### Locating a crystal of a given band gap among crystals that contain antimony

The study searches 13 crystals that contain antimony for one with a band gap of 0.4 eV, within 0.1 eV. We compute the band gap for one candidate after another, using r2SCAN in GPAW. A relaxation with PBEsol precedes these calculations and fixes the structures.

We start from the mean atomic mass, which the table gives for each candidate.

```
candidate,structure,mean atomic mass (u)
SiSb,WC type,74.92
Al4SbAs2P,Pm,51.31
HfCrSb2,P-3m1,118.50
Li5SbO,F-43m,24.64
Fe2SbTe,P-6m2,90.26
Li3Sb,Fm-3m,35.65
ScNiSb,half-Heusler,75.14
InBSbAs,Pmm2,80.58
BaNi2SbAs,I4mm,90.28
Ga3Sb2As,P-4m2,87.94
Li2BiSbO6,R3,44.06
In2SbP,P3m1,95.59
Na6BiSb,P-6m2,58.59
```

Earlier work on crystals that contain antimony shows the band gap mostly falling as the mean atomic mass rises, so candidates with a higher mean atomic mass are expected to have a smaller band gap.

The first candidate is Li3Sb, and its band gap comes out as 1.1 eV.

The result exceeds the target. We therefore pick ScNiSb, whose mean atomic mass is higher at 75.14 u, and obtain 0.4 eV.

This crystal is the one the search looks for, so it ends here.